Calculations with PBEsol, run in the unnamed code, can tell us at which share of Al replaced by Pb the lattice parameter a of LaAlO3 (R-3c) comes to 5.348 Å, within a tolerance of 0.007 Å. It helps to keep in mind that the calculations cover just 0, 7.14, 12.5 and 25 %, and nothing beyond these settings.

At 12.5 %, the starting point, the result is 5.481 Å. That is too high, and a single run does not show which way to move, so a second run is made at 7.14 %. It gives 5.433 Å. Continuing in the same direction, to 0 %, gives 5.353 Å, since the previous step had not gone far enough. With 5.353 Å at 0 %, the 5.348 Å target is met after three runs.